## What biaxial strain in the (0001) plane gives BN (wurtzite) the wanted minimum direct gap

I search for the biaxial strain in the (0001) plane that gives BN (wurtzite) a minimum direct gap of 7.981 eV (tolerance 0.030 eV), calculating with PBE in the unnamed code. I can only run the calculations at 0, +1, +2 and +3 %.

Starting point: 0 %, giving 8.237 eV. Result of the first run too high, and that run used the extreme setting at its end of the range. So I can only move one way. +1 % gives 8.085 eV. From a straight line through the last two runs the target should lie at about +1.7 %. At +2 %, the closest I can use, I get 7.912 eV. Neither +1 % nor +2 % gets within the tolerance of the target, although 7.981 eV lies between their results and no setting lies between them. I record +2 % as closest, at 7.912 eV. By linear interpolation, 7.981 eV would be reached at about +1.6 %.